### Search for a wanted mean nearest-neighbour distance among crystals of three elements

The goal is a mean nearest-neighbour distance of 1.772 Å, within 0.040 Å, and the candidates are 10 crystals of three elements. Calculations with rev-vdW-DF2 in Quantum ESPRESSO are done for one candidate at a time. Each candidate's mean atomic mass is already available and is shown in the table below.

| candidate | structure | mean atomic mass (u) |
|---|---|---|
| Ca3SnI8 | P3m1 | 105 |
| PdSe2O5 | C2/c | 43 |
| WMo3Se8 | Pmm2 | 92 |
| WMoTe4 | Pmma | 132 |
| Bi2Te2O | C2/m | 138 |
| MoTeSe | C2/m | 101 |
| ZrTiTe4 | P-3m1 | 108 |
| Sc4CdTe7 | P-3m1 | 99 |
| ZrSiC2 | R3m | 36 |
| GeSnO2 | Pmc2_1 | 56 |

Among crystals of three elements, a higher mean atomic mass has mostly gone together with a larger mean nearest-neighbour distance in earlier results, and the search uses this to choose the next candidate.

First, ZrTiTe4 is calculated, giving 2.839 Å. That is too high. A candidate with a lower mean atomic mass is needed, so ZrSiC2 (36 u) comes next and gives 1.801 Å. The result lies within the tolerance, which makes this the crystal the search set out to find.